We search for the strain along [001] under uniaxial stress at which the density of GaCuSe2 (P4/mmm) equals 6.696 g/cm³ within 0.007 g/cm³, using PET-MAD-S 1.6 in UPET 0.3.1. Runs can only be done at -3, -1.5, 0, +1.5 and +3 %. Nothing in between is available.

The first run, at 0 %, gives 6.635 g/cm³. We know that stretching a crystal usually lowers its density. With the value so far too low, the next setting to try is -1.5 %. It gives 6.669 g/cm³. The linear estimate from the last two runs puts the target near -2.7 %. We run at -3 %, the closest setting, and obtain 6.700 g/cm³. That is close enough to the target of 6.696 g/cm³, so the search stops here after three runs.